The density of 13 crystals with the cubic perovskite structure is calculated one by one with PBEsol in VASP until one comes within 0.300 g/cm³ of 9.053 g/cm³.

For every candidate, the mean atomic mass is known in advance. The values are as follows.

```
candidate,mean atomic mass (u)
NaZnH3,18
InPbO3,74
NaCdCl3,48
CrPbO3,61
InWO3,69
LaInO3,60
KBiO3,59
CsSrF3,56
PbBiO3,93
RbZnH3,31
BaIrO3,76
CeVO3,48
RbCoF3,40
```

For crystals with the cubic perovskite structure, earlier results indicate that the mean atomic mass and the density tend to rise together: a higher mean atomic mass mostly means a higher density. The choice of candidates follows this.

Starting with NaZnH3, the calculation gives 3.157 g/cm³. This is too low, so a crystal with a higher mean atomic mass is next: InWO3, whose mean atomic mass is 69 u. It gives 9.213 g/cm³. This crystal is the one that was looked for, and the search ends after two runs.